Finding the biaxial strain in the (11-20) plane that gives Zr5Sb4 (P6_3/mcm) a target mean nearest-neighbour distance

Calculations with r2SCAN in VASP are used to find out at which biaxial strain in the (11-20) plane the mean nearest-neighbour distance of Zr5Sb4 (P6_3/mcm) equals 2.892 Å, to within 0.001 Å. No run can be made at settings other than -3, -2, -1 and 0 %.

The search starts at 0 %, where the result is 2.913 Å. Because stretching a crystal usually moves its atoms apart, and the value so far is too high, the workflow moves to -1 %. This run gives 2.902 Å. A linear estimate from the last two results places the target near -1.9 %. The next run is therefore at -2 %, the closest setting available, and it gives 2.892 Å. This result is within the tolerance, so the search ends here.